We want a density of 2.681 g/cm³ for B6O (R-3m), within 0.007 g/cm³. The setting to change is the biaxial strain in the (0001) plane. All runs are PBEsol calculations in VASP. The choice is limited to -3, -2, -1 and 0 %. A run at a setting in between is not possible.

We start at 0 %. The result is 2.631 g/cm³. So far the result is too low. Because stretching a crystal usually lowers its density, the next setting is -2 %. It gives 2.725 g/cm³. We draw a straight line through the last two results. It meets the target near -1.1 %. We run at -1 %, the closest setting, and get 2.678 g/cm³. This meets the target. The search is over after three runs.